Problem: at which share of P replaced by N does the longitudinal speed of sound of In4AsP3 (P-43m) reach 4.75 km/s, within 0.02 km/s? We answer this with calculations using PET-MAD-S 1.6 in UPET 0.3.1. The calculations are limited to the settings 0, 33.3, 66.7 and 100 %.

We begin at 100 %. The result is 4.96 km/s.

The first setting lies at the end of the range. Its value is too high. So the search continues on the one side that is left, with 33.3 %. This gives 4.59 km/s.

From the last two points, a straight line predicts the target at roughly 62 %. We choose 66.7 %, which is closest. The result is 4.76 km/s.

The tolerance is met. The search took three runs.